The question is at which uniaxial strain along z the volume per atom of InP (zinc blende) reaches 25.31 Å³, within 0.03 Å³. I answer it with r2SCAN calculations in the unnamed code. For this check, calculations are possible at -3, -2.5, -2, -1.5, -1, -0.5 and 0 % only, and I cannot add intermediate settings.

My first setting was -2 %, which gives 25.25 Å³. Status: the value is too low. From physics, stretching a crystal usually gives it more volume. I therefore ran -1.5 % next, which returned 25.38 Å³. The search ends without a match. Between the neighbouring settings -2 % and -1.5 % the result crosses 25.31 Å³, but neither run is within tolerance. I record -2 % as the closest, with 25.25 Å³, and estimate by straight-line interpolation that 25.31 Å³ would be reached at about -1.77 %.